Among 10 crystals that contain bismuth, we seek one whose minimum direct gap is 3.400 eV, within 0.100 eV. Calculations with WC in GPAW check the candidates one at a time. The structures themselves were not relaxed here. That was done before, with PBEsol. One property is known from the start: the mean atomic mass. The table lists it for every candidate.

| candidate | mean atomic mass (u) |
|---|---|
| AlB2BiO6 (C2) | 35.4 |
| BiPO4 (I4_1/a) | 50.7 |
| NaZr2BiO6 (Pmm2) | 51.0 |
| AlBiO3 (R3c) | 56.8 |
| AlBiO3 (P4mm) | 56.8 |
| Li3BiO4 (I-42m) | 36.7 |
| Ba2TaBiO6 (R-3) | 76.1 |
| Ge2Bi2Te5 (Cm) | 133.5 |
| Bi2Se3 (Pnma) | 131.0 |
| KBiS2 (R-3m) | 78.0 |

Earlier results for crystals that contain bismuth show a pattern. Those with a higher mean atomic mass mostly have a smaller minimum direct gap. This guides the choice of the next candidate.

We start with BiPO4. The result is 3.553 eV. To bring the value down, we need a higher mean atomic mass. AlBiO3 (P4mm) has 56.8 u and gives 2.372 eV. Draw a straight line through the last two points. It reaches the target at a mean atomic mass of roughly 51.5 u. NaZr2BiO6, at 51.0 u, is the closest match left. It gives 3.386 eV. The result is within the tolerance of the target value. This crystal is the answer.